There are 11 crystals that contain cadmium to choose from. We look for one with an elastic constant C13 of 31.95 GPa, within 0.80 GPa. The elastic constant C13 is calculated with PBEsol in VASP, one candidate at a time.

We start from known values. The table shows the formation energy of each candidate, taken from earlier calculations.

| candidate | formation energy (eV/atom) |
|---|---|
| Cd2HgTe2S (P3m1) | -0.317 |
| MgCdS2 (P3m1) | -1.018 |
| ScCdPS (R3m) | -0.810 |
| Cd5Te2SeS2 (R3m) | -0.473 |
| Cd4SiGeO8 (P3m1) | -1.597 |
| Cd6TeSe3S2 (P3m1) | -0.528 |
| CdSnSb2 (I-42d) | 0.006 |
| ZnCd2HgSe4 (P-4m2) | -0.481 |
| Ba2CdSe2F2 (P-4m2) | -2.445 |
| ZnCd2Se3 (P3m1) | -0.572 |
| ZnCdSi2O6 (R3) | -2.181 |

We know something about crystals that contain cadmium from earlier results. When their formation energy rises, their elastic constant C13 mostly falls. So a candidate with a higher formation energy likely has a lower elastic constant C13.

First comes ScCdPS. The calculated elastic constant C13 is 51.94 GPa. This is too high. So we pick a crystal with a higher formation energy: Cd2HgTe2S, with -0.317 eV/atom. It gives 31.89 GPa. This crystal meets the tolerance. The search ends after two runs.